The formation energy of crystals with the Heusler structure and the choice of a crystal

We now seek, among 11 crystals with the Heusler structure, a crystal with a formation energy of -0.291 eV/atom, allowing 0.020 eV/atom. The formation energy is obtained with SCAN in VASP 6.6.1 for one candidate after another.

The table below gives the mean atomic mass of each candidate, which is known beforehand.

<table>
<tr><th>candidate</th><th>mean atomic mass (u)</th></tr>
<tr><td>Li2LaIn</td><td>66.9</td></tr>
<tr><td>Al2CoNi</td><td>42.9</td></tr>
<tr><td>LiAl2Ni</td><td>29.9</td></tr>
<tr><td>Li2CuSb</td><td>49.8</td></tr>
<tr><td>Mg2CdAg</td><td>67.2</td></tr>
<tr><td>Mg2CdCu</td><td>56.1</td></tr>
<tr><td>Li2MgTl</td><td>60.6</td></tr>
<tr><td>Mg2CdAu</td><td>89.5</td></tr>
<tr><td>Al2NiRh</td><td>53.9</td></tr>
<tr><td>LiAl2Pd</td><td>41.8</td></tr>
<tr><td>NaLi2As</td><td>27.9</td></tr>
</table>

Within crystals with the Heusler structure, earlier results show a higher mean atomic mass mostly paired with a higher formation energy, and this is what guides the choice here.

Starting with NaLi2As, we find a formation energy of -0.700 eV/atom. Since the value is too low, the next candidate is Mg2CdCu, with a higher mean atomic mass of 56.1 u. Its result is -0.127 eV/atom. The two latest results, taken on a straight line, point to a mean atomic mass of roughly 48.0 u. We choose Li2CuSb, whose mean atomic mass of 49.8 u is the nearest remaining, and obtain -0.290 eV/atom. Its result lies within the tolerance of the target, so this is the crystal sought, found after three runs.